We have 13 films that contain tin. We want one with an electron affinity of 5.567 eV, give or take 0.080 eV. Each candidate is calculated separately with PBE in Quantum ESPRESSO 7.5. We start from what earlier calculations give us. That is the mean nearest-neighbour distance of every candidate, listed below.

| candidate | crystal structure | film | mean nearest-neighbour distance (Å) |
|---|---|---|---|
| ZnSnO3(11-20) | R3c | 5.4 Å | 1.9803 |
| CdSnP2(11-20) | R3m | 4.2 Å | 2.4775 |
| SnPbO2(110) | Imma | 5.9 Å | 2.1847 |
| SnGeSiC(11-20) | P3m1 | 3.7 Å | 2.0034 |
| GeSnO4(010) | P2_1/c | 9.4 Å | 1.9090 |
| SnP(11-20) | P-3m1 | 8.3 Å | 2.4087 |
| Sn5Se3S2(11-20) | R-3m | 6.3 Å | 2.6959 |
| TiSnO4(010) | – | 10 Å, O at the surface | 1.9825 |
| SnS2(110) | I-42d | 6.5 Å | 2.3398 |
| HfSnO4(100) | P2_1/m | 11.3 Å | 1.9998 |
| SnSiO4(010) | Cmmm | 9.8 Å | 1.8633 |
| SnS(010) | Pnma | 4.0 Å | 2.5673 |
| Mg2TiSnO6(0001) | – | 9 Å, Sn at the surface | 1.9105 |

Earlier results for films that contain tin show a trend. Those with a larger mean nearest-neighbour distance mostly have a smaller electron affinity. We use this to guide the choice.

1. We calculate GeSnO4(010) first and get 6.503 eV.
2. The result is too high, so the next mean nearest-neighbour distance should be larger. SnPbO2(110) has 2.1847 Å. It gives 3.211 eV.
3. The last two results define a straight line. That line reaches the target near a mean nearest-neighbour distance of 1.9874 Å. So we take TiSnO4(010), at 1.9825 Å, and get 5.618 eV.

That result falls inside the tolerance. The search ends here with this crystal, after three runs.